Which pressure yields the wanted Drude plasma energy in ZrRu (CsCl type)

Which pressure gives ZrRu (CsCl type) a Drude plasma energy of 5.230 eV? A deviation of up to 0.010 eV is accepted. The Drude plasma energy is calculated with PBEsol in the unnamed code. Runs are possible only at 0, 2, 4, 6 and 8 GPa.

A first calculation at 4 GPa gives 5.123 eV.

That is too low. One run does not show which way to go, so we try 2 GPa. This gives 5.047 eV.

A linear estimate from the last two points gives about 6.8 GPa. We run the closest available setting, 6 GPa, and get 5.198 eV.

The value is still short of the target, though moving the right way. The next run, at 8 GPa, gives 5.269 eV.

Result of the search: no setting fits. 5.230 eV sits between the values for the neighbours 6 GPa and 8 GPa, and both are too far off. The nearer is 6 GPa, at 5.198 eV. Joining the two results by a straight line gives about 6.9 GPa.